### Finding the biaxial strain in the (010) plane that gives Mg2Zn3O5 (Imm2) the wanted strain normal to the plane

To find out at which biaxial strain in the (010) plane the strain normal to the plane of Mg2Zn3O5 (Imm2) equals -2.6 % within 0.3 %, a series of PBEsol runs was made in VASP 6.6.1. We only have calculations at -3, -1.5, +1.5 and +3 %, so those are the settings to choose from.

Starting at +1.5 %, we get -1.3 %. So far the result is too high. We know that a crystal that is stretched in a plane usually gets thinner across it, so the search moves to +3 %. That run gives -2.5 %. That counts as a match for the target, and the search ends here after two runs.